Which of 12 films that contain tantalum has a surface energy of 1.1 J/m², within 0.1 J/m²? To answer this, the surface energy is computed for each candidate in turn, with PBE in Quantum ESPRESSO.

The table below lists the mean nearest-neighbour distance of each candidate as obtained in earlier calculations.

| candidate | crystal structure | film | mean nearest-neighbour distance (Å) |
|---|---|---|---|
| HfTaO4(11-20) | R-3m | 7.1 Å | 2.0142 |
| Ta4WC5(100) | I4/m | 3.5 Å | 2.0804 |
| TaWMo(010) | Fmm2 | 9.2 Å | 2.7330 |
| Hf2TaC3(001) | I4/mmm | 20.6 Å | 2.2387 |
| TaWSi4(100) | Cmmm | 4.6 Å | 2.5772 |
| TaNbP2(010) | Cm | 6.7 Å | 2.4636 |
| TaNiSi2(100) | Pmn2_1 | 8.2 Å | 2.3995 |
| LiTaO3(11-20) | R-3 | 5.3 Å | 1.9129 |
| Ta2NbCN2(010) | Amm2 | 13.8 Å | 2.0724 |
| Ta2O5(010) | Cmmm | 13.1 Å | 1.9432 |
| LuTaO4(001) | P2/c | 5.2 Å | 1.9087 |
| TaAlRu2(110) | P4/mmm | 4.4 Å | 2.5759 |

In selecting candidates, use was made of the observation that films that contain tantalum with a larger mean nearest-neighbour distance mostly have a higher surface energy, according to earlier results.

For the first candidate, TaWSi4(100), the surface energy comes out as 2.1 J/m². The result lies above the target, so TaNiSi2(100), whose mean nearest-neighbour distance is smaller at 2.3995 Å, is calculated next. It yields 1.2 J/m². As the result lies within the tolerance, the search ended with this crystal.